We want the strain along [11-20] under uniaxial stress at which Li2CuN (P3m1) has a mean nearest-neighbour distance of 1.9967 Å, give or take 0.0020 Å. The runs below use PBE in SIESTA. For this one, runs can be done at 0, +1.5, +3 and +4.5 % and nowhere in between.

I started at 0 %, which gives 2.0285 Å. Too high on the first try, and that try was already at one end of the range. So the remaining candidates all lie on one side, and the next run uses +3 %, giving 2.0058 Å. From the last two results, a straight line hits the target at roughly +4.2 %. The nearest setting, +4.5 %, gives 1.9957 Å. The result is within the tolerance around the target, which ends the search after three runs.